At what biaxial strain in the (110) plane does TiCu (P4/nmm) have an in-plane stress of 3.46 GPa, within 0.70 GPa? SevenNet-l3i5 runs in SevenNet are used to find out. The available settings are -3, -1.5, +1.5 and +3 %, and nothing in between can be run.

The first run, at −1.5 %, gives −3.77 GPa. So far the result is too low, and more stretching needs more tensile stress. That points to +1.5 %, which gives 3.28 GPa. This lies within the tolerance. Done in two runs.